The aim is a density of 5.243 g/cm³ for Zn2CdSe2S (P3m1), within 0.008 g/cm³, by changing the pressure. Each setting was calculated with PBEsol, using the unnamed code. Since the calculations can only be done at 0, 0.5, 1 and 1.5 GPa, the question really comes down to which of these settings gets closest.

A first run at 0.5 GPa gives 5.228 g/cm³. The current result is too low, and pressure raises the density. Putting those two together, the next setting to try was 1.5 GPa. It gave 5.306 g/cm³. With the target somewhere between 0.5 GPa and 1.5 GPa, the obvious next setting is 1 GPa. The result is 5.268 g/cm³. No setting hits the target. The results for 0.5 GPa and 1 GPa, which are neighbours in the range, bracket 5.243 g/cm³, but neither is within the tolerance. The closer of the two is 0.5 GPa, at 5.228 g/cm³. A straight line between them reaches 5.243 g/cm³ at about 0.69 GPa.